At which biaxial strain in the (001) plane does the strain normal to the plane of TiTaSiGe (Pmmm) come to 2.231 %, within 0.200 %? This was determined from MACE-MPA-0 calculations performed in MACE 0.3.16. Runs are available at -2, -1, +1 and +2 % and at no other settings.

At +1 %, the initial run gave a value of -1.132 %. The next setting, -2 %, was selected on physical grounds: the value so far was too low, and a crystal that is stretched in a plane usually gets thinner across it. This run gave 2.279 %. The result is within the tolerance, and no further runs were needed. In total the search took two runs.